# Finding the strain along [100] under uniaxial stress at which LaLu2YO6 (Pm) reaches a target volume per atom

The task is to find the strain along [100] under uniaxial stress at which LaLu2YO6 (Pm) has a volume per atom of 13.77 Å³, to within 0.01 Å³. Calculations with PBEsol, performed in VASP 6.6.1, provide the answer. Only the settings -2, -1, 0, +1 and +2 % can be used in the calculations.

We begin at -1 % and obtain 13.57 Å³.

It is known that stretching a crystal usually gives it more volume. With the present value too low, the search therefore continues with 0 %, and the result is 13.63 Å³.

According to a straight line through the last two points, the target lies at roughly +2.3 %. At +2 %, the nearest available setting, the value is 13.77 Å³.

This agrees with the target of 13.77 Å³ within the tolerance, which concludes the search after three runs.

The runs described in this section are listed below in chronological order.

| strain (%) | volume per atom (Å³) |
|---|---|
| -1 | 13.57 |
| 0 | 13.63 |
| 2 | 13.77 |